The question is at which pressure the mean nearest-neighbour distance of YGaInN3 (C2/m) comes to 2.1701 Å, within 0.0020 Å. The runs use MACE-MPA-0 in MACE 0.3.16. The available settings are 0, 3, 6 and 12 GPa. No other setting can be run.

The first run, at 0 GPa, gives 2.1879 Å. The value is too high. We know that pressure usually brings the atoms closer together. So we move to 3 GPa. The result is 2.1787 Å.

The last two runs define a straight line. It meets the target near 5.8 GPa. The closest setting is 6 GPa, which gives 2.1687 Å. The result is close enough to the target. No further run is needed.

The table lists all runs in the order in which they were made.

| pressure (GPa) | mean nearest-neighbour distance (Å) |
|---|---|
| 0 | 2.1879 |
| 3 | 2.1787 |
| 6 | 2.1687 |